Find the strain along [001] under uniaxial stress that brings the effective electron mass of Ba2TiSnO6 (Amm2) to 0.389 mₑ within 0.004 mₑ. Calculations use PBE in VASP. Calculations can only be run at the following settings: -2, -1, 0, +1 and +2 %.

A first calculation at 0 % yields 0.428 mₑ.

The value is above the target. With a single run the direction is unknown, so we try -1 %, which gives 0.408 mₑ.

A linear estimate from the last two runs puts the target near -1.9 %. We take the closest setting, -2 %, and obtain 0.390 mₑ.

That lies within the tolerance, and the search is complete after three runs.